Which of these 11 crystals of space group R3m that contain phosphorus comes to a mean nearest-neighbour distance of 2.4258 Å, within 0.0100 Å? Each is calculated in turn with r2SCAN using the unnamed plane-wave code. The mean atomic mass of each candidate is already known and listed below.

```
candidate    mean atomic mass (u)
Ga5As3P2                     63.5
AlIn3Sb3P                    96.0
Ga2AsP                       61.3
AlGaSbP                      62.4
Al5Sb3P2                     56.2
ZnAlPS                       38.8
TiWPC                        68.7
Al3GaInP5                    42.0
In7As6P                      91.7
CdGeBiP                     106.2
Al7Sb2As2P3                  48.2
```

For crystals of space group R3m that contain phosphorus, previous calculations show a trend: the mean atomic mass and the mean nearest-neighbour distance mostly rise together. A higher mean atomic mass therefore suggests a larger mean nearest-neighbour distance.

1. The first candidate is Al5Sb3P2, with a mean nearest-neighbour distance of 2.4922 Å.
2. Too high. The next candidate should have a lower mean atomic mass, so we take Al3GaInP5 (42.0 u). Its result is 2.3811 Å.
3. The last two results, joined by a straight line, reach the target at a mean atomic mass of about 47.7 u. Next comes Al7Sb2As2P3, the closest left at 48.2 u, which gives 2.4451 Å.

No crystal meeting the condition was found in three runs. Taken together with the guiding rule, the results narrow the wanted mean atomic mass to the interval between 42.0 u and 48.2 u. The untried candidates all lie outside it, so the search ends. The closest value obtained was 2.4451 Å, for Al7Sb2As2P3.